The question here is which of 11 crystals of space group R3m has a minimum direct gap of 0.84 eV, within 0.06 eV. The minimum direct gap is calculated with LDA in CP2K 2026.2, one candidate at a time. The table below gives the known mean atomic mass of each candidate.

```json
[
  {"candidate": "GaInCdO4", "mean atomic mass (u)": 52},
  {"candidate": "Mg6CdTe5Se2", "mean atomic mass (u)": 75},
  {"candidate": "Al2In5As5P2", "mean atomic mass (u)": 76},
  {"candidate": "YSc2In2N5", "mean atomic mass (u)": 48},
  {"candidate": "As2Te2S", "mean atomic mass (u)": 87},
  {"candidate": "AlGa3P4", "mean atomic mass (u)": 45},
  {"candidate": "Bi2Te2Se", "mean atomic mass (u)": 150},
  {"candidate": "MoSe2", "mean atomic mass (u)": 85},
  {"candidate": "Zn3Cd2Te5", "mean atomic mass (u)": 106},
  {"candidate": "Al2In2BN5", "mean atomic mass (u)": 36},
  {"candidate": "AlBiTeSe2", "mean atomic mass (u)": 104}
]
```

For crystals of space group R3m, earlier results suggest that the mean atomic mass and the minimum direct gap mostly move in opposite directions: a higher mean atomic mass tends to mean a smaller minimum direct gap. I chose the candidates with this in mind.

First came Bi2Te2Se. Its minimum direct gap came out at 0.24 eV.

Since the result is below the target, I moved to a lower mean atomic mass and took Zn3Cd2Te5 (106 u), which gave 0.84 eV.

With 0.84 eV, Zn3Cd2Te5 meets the target of 0.84 eV. In all, this took two runs.